Target: a volume per atom of 19.805 Å³ for BaO (NiAs type), within 0.008 Å³. Calculations with PBEsol in VASP 6.6.1 search over strain along [1-100] under uniaxial stress. Available settings for runs: -2.4, -1.6, -0.8 and 0 %, and none in between.

Run one: 0 %, with 19.861 Å³.

The value so far is too high. Since stretching a crystal usually gives it more volume, the next run uses -0.8 %, which gives 19.806 Å³. That is close enough to 19.805 Å³, within tolerance, so no further run is made.